Which of 12 crystals that contain phosphorus reaches a band gap of 2.53 eV, to within 0.07 eV? Candidates are calculated in turn with TASK in GPAW 26.7.0. All structures were first relaxed with r2SCAN and then used for these calculations.

The table gives the known mean atomic mass of every candidate.

```
candidate     structure  mean atomic mass (u)
Al3InP4           I-42m                    40
AlP         zinc blende                    29
Al6As3P2N          P3m1                    39
AlInP2            I-42d                    51
Ag6AsPSe8            Pm                    87
In2AsP             P3m1                    84
Ga2AsP               Cm                    61
AlIn2P3            Imm2                    58
Ga2AsP             P3m1                    61
Ca2ZnP2          I4/mmm                    41
YPtP       half-Heusler                   105
Ga4SbP3            Amm2                    62
```

For crystals that contain phosphorus, earlier results link a higher mean atomic mass with a smaller band gap in most cases, which indicates where to look next.

Al6As3P2N comes first and gives 1.47 eV.

The next candidate, AlP, has a lower mean atomic mass of 29 u, chosen because the last result was too low. Its result is 2.48 eV.

This crystal is the one sought, which ends the search after two runs.